At what share of Ga replaced by Al does Ga3In3Se4S2 (Cm) reach a band gap of 0.550 eV, to within 0.030 eV? To find out, we run PBE+D3(BJ) calculations in GPAW at several settings. The settings available for a run are 0, 33.3, 66.7 and 100 %, and nothing in between.

To begin, we calculate at 100 %. The result is 1.119 eV. With the first run at the end of the range already too high, every remaining candidate lies on one side. The workflow picks 33.3 % and obtains 0.735 eV. Drawing a straight line through the last two points puts the target near 1 %. We run at 0 %, the closest setting we can use, and get 0.551 eV. Since the value is within the tolerance, the workflow stops at this point.